**Which of the crystals of four elements has the wanted maximum zone-centre phonon frequency without LO shift**

There are 12 crystals of four elements to choose from. The target is a maximum zone-centre phonon frequency without LO shift of 613.5 cm⁻¹, with a tolerance of 20.0 cm⁻¹. The candidates are calculated one after another with PET-OMat-S in UPET. For all candidates, the mean atomic mass is already available. The following table lists it.

| candidate | mean atomic mass (u) |
|---|---|
| Ti2VMoSi4 (Pmm2) | 44.4 |
| AlGa2In2P5 (I-4m2) | 55.1 |
| ScAlGa2N4 (P-4m2) | 33.4 |
| TiMn2BiO6 (R3) | 46.3 |
| Y2ScAlO6 (Fm-3m) | 34.6 |
| Ni2Pt4SiGe2 (Amm2) | 119.0 |
| Al4Ga3Sb5As2 (R3m) | 76.8 |
| AlGa3InN5 (Cm) | 42.1 |
| Zr3Nb3SnSb (R3) | 99.1 |
| CdSnTeS (P4/mmm) | 97.7 |
| CrCuAsI (R3m) | 79.3 |
| Co2NiRuSi8 (Pmmm) | 41.9 |

The choice of candidate follows earlier results. For crystals of four elements, the maximum zone-centre phonon frequency without LO shift mostly falls as the mean atomic mass rises. First, Al4Ga3Sb5As2 is calculated. The result is 324.0 cm⁻¹. This result is too low. So the next candidate should have a lower mean atomic mass. I chose Y2ScAlO6, with a mean atomic mass of 34.6 u. It gives 857.5 cm⁻¹. From the last two results, a straight line points to a mean atomic mass near 53.9 u. Among those left, AlGa2In2P5 has the closest value, 55.1 u. The calculation gives 425.1 cm⁻¹. A linear estimate from the last two results gives a mean atomic mass of about 46.2 u. The closest remaining candidate is TiMn2BiO6, at 46.3 u. Its result is 602.1 cm⁻¹. The result lies within the tolerance. This crystal is the answer, found after four runs.